## Density of LiNiO2 (P4/mmm) as a function of biaxial strain in the (110) plane

The question is which biaxial strain in the (110) plane brings the density of LiNiO2 (P4/mmm) to 5.316 g/cm³, with a tolerance of 0.007 g/cm³. It is answered with PBEsol calculations in VASP. Only the following settings can be computed: -0.75, 0, +0.75 and +1.5 %.

At 0 %, the first calculation gives 5.265 g/cm³. The last result is too low. Given that stretching a crystal usually lowers its density, the search moves to -0.75 %. This setting yields 5.313 g/cm³. The value falls inside the tolerance, which ends the search.